We want to find the biaxial strain in its plane at which ZrBrN (single layer) has a mean nearest-neighbour distance of 2.3116 Å, allowing 0.0020 Å either way. Each run is a calculation with LDA in VASP 6.6.1. Runs are available at -2, -1, 0, +1 and +2 % and at no other settings.

To begin, we try 0 %. The result is 2.3227 Å. The result is too high, and stretching a crystal usually moves its atoms apart. Following that, we choose -1 % for the next run and obtain 2.3115 Å. This is close enough: -1 % gives 2.3115 Å, so the target of 2.3116 Å is met after two runs. Exactly 2.3116 Å would come at roughly -0.99 %, as interpolation between the runs shows.